## Which biaxial strain in the (110) plane gives RbCl (CsCl type) the wanted volume per atom

The question here is which biaxial strain in the (110) plane brings the volume per atom of RbCl (CsCl type) to 29.06 Å³, within 0.04 Å³. I ran PBEsol in Quantum ESPRESSO 7.5 to find it. The available runs cover -1, -0.5, 0, +0.5 and +1 % and nothing in between.

The first run, at 0 %, gives 29.26 Å³. With the value too high, I used what is known from physics: stretching a crystal usually gives it more volume. That pointed me to -1 %, and the run gave 28.89 Å³.

By a linear estimate from the last two runs, the target lies near -0.54 %. I run the closest available setting, -0.5 %, and get 29.07 Å³. That is within the tolerance, so I ended the search here after three runs.

Each run discussed in this entry appears in the following table, in the order it was made.

| strain (%) | volume per atom (Å³) |
|---|---|
| 0 | 29.26 |
| -1 | 28.89 |
| -0.5 | 29.07 |